Calculations with GFN1-xTB in tblite 0.8.0 are used to find the biaxial strain in the (010) plane at which NbWMo2Se8 (Pmm2) has a mean nearest-neighbour distance of 2.548 Å, within 0.001 Å. Only the settings -0.8, 0, +0.8 and +1.6 % are supported for runs.

At 0 %, the first run yields 2.542 Å. The current value is too low. Since stretching a crystal usually moves its atoms apart, the next run uses +0.8 %, which gives 2.547 Å. With this result inside the tolerance, the workflow finishes after two runs.